Question: which biaxial strain in the (110) plane gives Zr2HfNbO8 (P-4m2) a density of 7.15 g/cm³, to within 0.02 g/cm³? Runs with MACE at the MACE-MPA-0 level settle it. Runs are available only at -3, -2, -1 and 0 %.

The run at 0 % comes first and gives 7.05 g/cm³. The value so far is too low. Since stretching a crystal usually lowers its density, the next setting is -1 %, which gives 7.16 g/cm³.

This lies close enough to the target of 7.15 g/cm³, and the search is complete after two runs. Between the runs, an interpolation puts exactly 7.15 g/cm³ near -0.91 %.